Goal: find the biaxial strain in the (0001) plane at which AlGaSbAs (R3m) has a minimum direct gap of 0.773 eV, within 0.010 eV. We use r2SCAN calculations in GPAW. Before these calculations, all structures had been relaxed with PBE. The data set covers -2, -1, 0, +1 and +2 % and no other settings.

We start at +2 %. This gives 0.615 eV.
The first result, from an end setting, was too low. Settings on one side are all that is left. We try 0 % next. The result is 0.731 eV.
The last two runs give a linear estimate of about −0.7 %. The next run is at −1 %, the nearest available setting. It gives 0.778 eV.
That is within the tolerance. In total the search took three runs.